Pressure and the minimum direct gap of Ta2O5 (I4/mmm)

The aim of this series of runs is to find the pressure at which the minimum direct gap of Ta2O5 (I4/mmm) reaches 1.643 eV, within 0.010 eV. Each run is a PBEsol calculation in VASP. Calculations in this data set can be run only at 0, 2.5, 5 and 10 GPa, and no intermediate settings are available.

The initial run is made at 0 GPa and gives 1.590 eV. The search began at one end of the settings, where the result turned out too low. Only one direction was left open after that, and the following run, at 5 GPa, gave 1.683 eV. According to a linear estimate based on the last two runs, the target is reached at about 2.8 GPa. The nearest available setting is 2.5 GPa, where the result is 1.636 eV. The result falls within the tolerance around the target 1.643 eV, which ended the search after three runs.